Searching crystals of space group I-42m for a given band gap

Calculations with HSEsol in VASP, done one candidate at a time, were used to find which of 11 crystals of space group I-42m has a band gap of 3.9 eV, within 0.2 eV. The structures had been relaxed with PBE beforehand.

The mean atomic mass of each candidate is already known:

```
candidate	mean atomic mass (u)
CsRbHf2Cu2N4	75.8
ZrHf2TiO8	52.0
LaLuAl2O6	46.4
Hf3SnO8	65.2
LaAl2BiO6	49.8
K2Li2HfTiN4	37.4
Li3PS4	22.5
Zr2HfTiO8	44.7
HfSn3O8	55.2
TiCdCu2Te4	99.7
In2CdSe4	94.0
```

Among crystals of space group I-42m, a higher mean atomic mass has mostly gone with a smaller band gap in earlier results, so the search uses that. Starting with TiCdCu2Te4, the band gap comes out as 1.1 eV. The result is too low. HfSn3O8, whose mean atomic mass is 55.2 u and so lower, gives 2.9 eV. Fitting a line through the last two results gives a mean atomic mass of roughly 30.5 u. Of the remaining crystals, K2Li2HfTiN4 comes closest with 37.4 u, and gives 2.9 eV. Since the value is too low, a lower mean atomic mass is needed. Li3PS4, with 22.5 u, gives 3.9 eV. This crystal meets the target within the tolerance. Total: four runs.